Calculations with PBE in GPAW are used to find which of 12 films with (10-10) faces that contain selenium has a band gap of 1.28 eV, within 0.08 eV. They are made for one candidate at a time.

For each candidate, the mean nearest-neighbour distance is already known from previous calculations, and the table below gathers them.

| candidate | crystal structure | film | mean nearest-neighbour distance (Å) |
|---|---|---|---|
| Cd2SeS(10-10) | – | 8 Å, S at the surface | 2.519 |
| ZnSe(10-10) | – | 10 Å, Se at the surface | 2.426 |
| Pt3Te4Se2(10-10) | – | 10 Å, Se at the surface | 2.628 |
| Pt2Te3Se(10-10) | – | 14 Å, Se at the surface | 2.644 |
| Zn3Se2O(10-10) | – | 10 Å, O at the surface | 2.221 |
| ZnHgSe2(10-10) | P6_3mc | 7.3 Å | 2.484 |
| ZnPbSeS(10-10) | P6_3mc | 6.8 Å | 2.513 |
| TlSe(10-10) | P6_3/mmc | 9.0 Å | 2.937 |
| MgZnSe2(10-10) | P6_3mc | 3.6 Å | 2.426 |
| Cd2TeSe(10-10) | – | 8 Å, Te at the surface | 2.691 |
| Mg3Cd3Te2SeS3(10-10) | P31m | 13.0 Å | 2.527 |
| GaSe(10-10) | NiAs type | 13.1 Å | 2.709 |

For films with (10-10) faces that contain selenium, previous results indicate that the mean nearest-neighbour distance and the band gap tend to move in opposite directions, those with a larger mean nearest-neighbour distance mostly having a smaller band gap. We use this to pick candidates. First we calculate GaSe(10-10), which gives 0.00 eV. Since the value is too low, the next candidate is MgZnSe2(10-10), with a smaller mean nearest-neighbour distance of 2.426 Å. Its result is 2.45 eV. By a linear estimate the target should lie at a mean nearest-neighbour distance of about 2.561 Å. No remaining candidate is closer than Mg3Cd3Te2SeS3(10-10), at 2.527 Å, and its result is 1.77 eV. A straight line through the last two results puts the target at a mean nearest-neighbour distance of about 2.600 Å. Of the remaining candidates, Pt3Te4Se2(10-10) comes nearest, at 2.628 Å, and it gives 0.00 eV. Taken as a whole, the search leads to a plain conclusion. According to both the results and the rule that steered the search, a crystal meeting the target of 1.28 eV would need a mean nearest-neighbour distance between 2.527 Å and 2.628 Å. None of the remaining candidates has a mean nearest-neighbour distance in that range, so no further run followed the four runs already made. Of the crystals computed, Mg3Cd3Te2SeS3(10-10) came closest, with 1.77 eV.